A density of 6.27 g/cm³, to within 0.10 g/cm³, is sought among 9 crystals that contain iron. Each candidate in turn is calculated with rev-vdW-DF2 in CP2K 2026.2. The mean atomic mass of each candidate is already known and is listed below.

| candidate | structure | mean atomic mass (u) |
|---|---|---|
| ZrFe2Si2 | I4/mmm | 51.8 |
| FeCoSi4 | R-3m | 37.9 |
| SrFe2As2 | I4/mmm | 69.8 |
| FeAsS | P2_1/c | 54.3 |
| BaFe2P2 | I4/mmm | 62.2 |
| FeO4 | C2/c | 24.0 |
| LuFe2Si2 | I4/mmm | 68.6 |
| FeAs2 | Pnnm | 68.6 |
| YFe2Si2 | I4/mmm | 51.4 |

In earlier results for crystals that contain iron, a higher density was mostly found where the mean atomic mass was higher. This relation, limited to crystals that contain iron, is used to select candidates.

First, YFe2Si2 is calculated, giving a density of 5.76 g/cm³. Since the result falls short of the target, FeAsS is chosen next for its higher mean atomic mass of 54.3 u. Its value is 6.22 g/cm³. Being within the tolerance, this crystal satisfies the search, and no further candidates are examined.